We run VASP 6.6.1 with PBE at several values of the strain along [001] under uniaxial stress until the transverse strain of MgCdSn2Se4 (Cmmm) lies within 0.05 % of 0.24 %. Runs are possible only at -1.6, -0.8, +0.8 and +1.6 %, and the search therefore stays within this set.

At -1.6 %, the first calculation yields 0.50 %. The current value is too high. Since a crystal that is stretched in one direction usually shrinks across it, the search moves to +0.8 %, which gives -0.26 %.

A straight line through the last two runs reaches the target at about -0.78 %. The nearest available setting is -0.8 %, and it gives 0.25 %. This is close enough to the target of 0.24 %, and the protocol ends after three runs.